For SiO2 (Ima2), find the biaxial strain in the (100) plane that gives a minimum direct gap of 7.641 eV, within 0.010 eV. Method HSE06@PBE, program GPAW 26.7.0. Structures were relaxed beforehand with PBEsol. The settings are limited to 0, +0.75, +1.5 and +2.25 %.

Beginning at 0 %: 7.718 eV. Too high at the first run, which used the outermost setting. The next run therefore uses +0.75 % and gives 7.695 eV. A straight line through the last two runs reaches the target near +2.51 %. The nearest available setting is +2.25 %, which gives 7.518 eV. The last two points, joined by a straight line, give about +1.21 %. Closest available is +1.5 %, giving 7.635 eV. That meets the target of 7.641 eV within tolerance after four runs. Search complete.

The runs are collected in the table below, earliest first.

```
strain (%),minimum direct gap (eV)
0,7.718
0.75,7.695
2.25,7.518
1.5,7.635
```